Finding the biaxial strain in the (100) plane that gives ThCN (C2/m) a chosen density

Let me now determine at which biaxial strain in the (100) plane the density of ThCN (C2/m) equals 8.887 g/cm³ to within 0.020 g/cm³. I calculate it with PBEsol, running the unnamed code. The runs I have available cover -2, -1, 0 and +2 % and nothing in between.

To start, I take 0 % and get 8.673 g/cm³.

The value so far is too low. Since stretching a crystal usually lowers its density, I move to -1 %, which gives 8.777 g/cm³.

If the value changed linearly, the target would be reached at about -2.1 %. The closest available setting is -2 %. It gives 8.880 g/cm³.

The result lies within the tolerance of the target, so I am done after three runs.